Crystals that contain rubidium: selection of a crystal with a given maximum zone-centre phonon frequency without LO shift

For 14 crystals that contain rubidium, the task is to find one whose maximum zone-centre phonon frequency without LO shift equals 120.91 cm⁻¹ within 9.00 cm⁻¹, by calculating the maximum zone-centre phonon frequency without LO shift of single candidates in CP2K 2026.2 with LDA. Earlier calculations provide the volume per atom for every candidate, as shown below.

| candidate | volume per atom (Å³) |
|---|---|
| RbScS2 (R-3m) | 22.68 |
| RbCdBr3 (cubic perovskite) | 31.52 |
| RbKIBr (R3m) | 38.71 |
| RbCaBr3 (cubic perovskite) | 33.84 |
| RbGeBr3 (cubic perovskite) | 30.97 |
| RbZn4As3 (P4/mmm) | 21.00 |
| RbYS2 (R-3m) | 25.42 |
| RbC8 (P6/mmm) | 13.00 |
| Rb2Ca2SbAs (P4mm) | 35.36 |
| Rb2HgSnTe4 (I-42m) | 33.80 |
| Rb2Ge2Br3Cl3 (P-4m2) | 28.76 |
| Rb4TiSe4 (P-43m) | 33.40 |
| RbSnAs (P6_3mc) | 31.37 |
| RbPbBr3 (cubic perovskite) | 37.98 |

For crystals that contain rubidium, earlier results indicate that the maximum zone-centre phonon frequency without LO shift is mostly lower where the volume per atom is larger. The candidates are chosen on this basis.

Starting with RbScS2, a value of 338.54 cm⁻¹ was obtained.

Since the value was above the target, Rb2Ge2Br3Cl3 was tried next, with a larger volume per atom of 28.76 Å³. The result was 214.32 cm⁻¹.

A linear estimate from the last two points places the target near a volume per atom of 33.33 Å³. The closest remaining candidate is Rb4TiSe4, at 33.40 Å³, which yielded 340.75 cm⁻¹.

Against the expected trend, Rb4TiSe4 moved the value further from the target. Factors other than the volume per atom therefore play a part, and the search goes on. As the last result is too high, RbPbBr3, with a larger volume per atom (37.98 Å³), was calculated next and gave 115.00 cm⁻¹.

This is within the tolerance of the target, so this crystal is the one sought, and the search was ended after four runs.